**Al2In4Sb3P3 (P3m1): the strain along [0001] under uniaxial stress that gives a chosen mean nearest-neighbour distance**

For Al2In4Sb3P3 (P3m1), the strain along [0001] under uniaxial stress is sought at which the mean nearest-neighbour distance equals 2.618 Å to within 0.001 Å. The runs use PBE in CP2K. Calculations can be done at 0, +0.75, +1.5 and +2.25 % and at no other setting.

The first run, at 0 %, gives 2.601 Å.

It is known that stretching a crystal usually moves its atoms apart. With the current value too low, the search continues at +1.5 %, which yields 2.612 Å.

A linear estimate from the last two runs puts the target at about +2.32 %. The nearest available setting, +2.25 %, gives 2.618 Å.

The result lies close enough to 2.618 Å, so the search stops after three runs.